Screening crystals that contain cadmium for a required formation energy

Among 10 crystals that contain cadmium, we want the one whose formation energy lies within 0.0400 eV/atom of -0.6136 eV/atom. We calculate the formation energy for one candidate at a time with PBE, using GPAW.

The table below gives the known mean atomic mass of each candidate.

```
candidate     structure  mean atomic mass (u)
Cd3HgSe2S2           Pm                 94.99
MgZn4CdSe2S4       C222                 57.03
ZnCd2            I4/mmm                 96.73
Zn3CdTeSe3         Pmm2                 84.13
ZnCd4Te5           Imm2                115.30
CdSbS2Cl           Pnma                 66.75
Cd3CoAgAu3         P4mm                136.87
CdPb3S4            Pmmm                107.78
ZnCdSn4O6            Cm                 62.39
CdCu2            I4/mmm                 79.83
```

In earlier results for crystals that contain cadmium, candidates with a higher mean atomic mass mostly showed a higher formation energy. That trend guides the selection here.

We start with ZnCdSn4O6. It gives -1.1800 eV/atom. That is below the target, so the next candidate should have a higher mean atomic mass: ZnCd2, whose mean atomic mass is 96.73 u. It gives 0.0672 eV/atom. The last two results, joined by a straight line, indicate a mean atomic mass of about 77.99 u. The next candidate is therefore CdCu2, whose mean atomic mass of 79.83 u is closest, and the calculation gives 0.0400 eV/atom. Since the value is too high, the next choice is CdSbS2Cl, whose mean atomic mass of 66.75 u is lower. It yields -0.6031 eV/atom. That result is within the tolerance, so this crystal is the one sought.